## Tuning Hf3Nb5C2N6 (Amm2) to a target volume per atom by way of the biaxial strain in the (001) plane

For Hf3Nb5C2N6 (Amm2), the biaxial strain in the (001) plane is varied until the volume per atom is 10.977 Å³ within 0.030 Å³. Each run is a PET-OMAD-S calculation in UPET 0.3.1. Calculations are available at -1, 0, +1 and +2 % and at no other settings.

Run one is at 0 % and gives 11.027 Å³. Stretching a crystal usually gives it more volume. With the current value too high, that points to −1 %, which gives 10.889 Å³. No setting meets the target of 10.977 Å³. The results of −1 % and 0 %, neighbouring settings, lie on either side of it, but neither is within the tolerance. Closest is 0 %, with 11.027 Å³. A straight line between the two results reaches 10.977 Å³ at about −0.4 %.